Thickness of a hydrogen-capped film with (11-20) faces needed to reach a target ionisation energy for SiGe3 (R3m)

At which thickness of a hydrogen-capped film with (11-20) faces does the ionisation energy of SiGe3 (R3m) reach 4.898 eV, within 0.030 eV? Calculations with MS2 in GPAW 26.7.0 answer this. All crystal structures had been relaxed with r2SCAN before these calculations. Sampling is restricted to 4, 6, 7.9 and 9.9 Å, with nothing in between.

First run: 9.9 Å, giving 4.673 eV. Starting from an extreme setting gave a value that was too low. That leaves settings on one side only, and 7.9 Å comes next, with a result of 4.744 eV. Right direction, but short of the target. Going on to 6 Å gives 4.888 eV. This falls within the tolerance, so the search for 4.898 eV ends with three runs.